A mean nearest-neighbour distance of 2.1391 Å, to within 0.0300 Å, is sought among 13 crystals that contain aluminium. One candidate at a time is calculated with MACE-MPA-0 in MACE 0.3.16.

The following table gives the mean atomic mass, already known, for every candidate.

\begin{tabular}{lrr}
\hline
candidate & structure & mean atomic mass (u) \\
\hline
Sc2AlGa3P3N3 & Cm & 38.4 \\
LuYScAlO6 & R3 & 43.2 \\
Ta4Al7Co & Imm2 & 81.0 \\
AlH3 & Pnnm & 7.5 \\
La2YAlO6 & P-6m2 & 49.0 \\
Al2In2SbAs2P & P1 & 73.3 \\
AlAg3 & Cu3Au type & 87.6 \\
Al3Cu2 & R-3m & 41.6 \\
AlRu & P2\_13 & 64.0 \\
Al2GaInAs3N & Amm2 & 59.7 \\
Al6AgAu & P4/mmm & 58.3 \\
AlGaAsN & R3m & 46.4 \\
AlGaIn6P8 & Amm2 & 64.6 \\
\hline
\end{tabular}

Among crystals that contain aluminium, those with a higher mean atomic mass have mostly been found to have a larger mean nearest-neighbour distance as well. The choice is guided accordingly. The first candidate is Sc2AlGa3P3N3, and its mean nearest-neighbour distance comes out as 2.0658 Å. As the value lies below the target, LuYScAlO6 is selected, having a higher mean atomic mass of 43.2 u. It gives 2.0302 Å. The result for LuYScAlO6 moved away from the target, contrary to the rule of thumb, so the mean atomic mass is evidently not the only factor. The search is continued. Since the result is too low, a higher mean atomic mass is required. The candidate La2YAlO6 (49.0 u) gives 2.1269 Å. The target, 2.1391 Å, is met by this crystal, which is therefore the one sought.